### Which of the crystals that contain hafnium has the wanted effective electron mass

The target is an effective electron mass of 0.326 mₑ, within 0.030 mₑ. There are 13 crystals that contain hafnium to choose from. Candidates are calculated one by one, using PBEsol in VASP. For each candidate, the minimum direct gap has already been calculated. The values are collected below.

```
candidate    structure  minimum direct gap (eV)
Hf2SiSnO8         Immm                      2.0
Mg3Hf4SnO12       Im-3                      4.0
HfSi2SnO8        I-4m2                      2.9
Zr2HfSiO8         C222                      3.4
HfGeO4            P312                      4.5
NaHf2BiO6        I-42m                      2.4
Ba3Hf2PbO9      P4/mmm                      1.4
HfSi5N8          F-43m                      3.4
HfMoO5              C2                      1.9
Y2HfO5            Cmcm                      4.4
HfCdB2O6           R-3                      4.4
HfGe2SnO6         P4/m                      1.8
Sr2ZrHfO6         I4/m                      3.9
```

For crystals that contain hafnium, earlier results link two properties. When the minimum direct gap is larger, the effective electron mass is mostly larger. The search follows this trend. The first calculation is for Zr2HfSiO8. It gives an effective electron mass of 0.866 mₑ. The result is above the target. A crystal with a smaller minimum direct gap is needed. NaHf2BiO6 has a minimum direct gap of 2.4 eV, and it gives 0.463 mₑ. A linear estimate points to a minimum direct gap of roughly 2.1 eV. Of the remaining crystals, Hf2SiSnO8 is closest, with 2.0 eV. The calculation gives 0.386 mₑ. A linear estimate from the last two results gives a minimum direct gap of about 1.7 eV. HfGe2SnO6 is nearest among those left. Its minimum direct gap is 1.8 eV, and it gives 0.345 mₑ. This is the crystal we were looking for.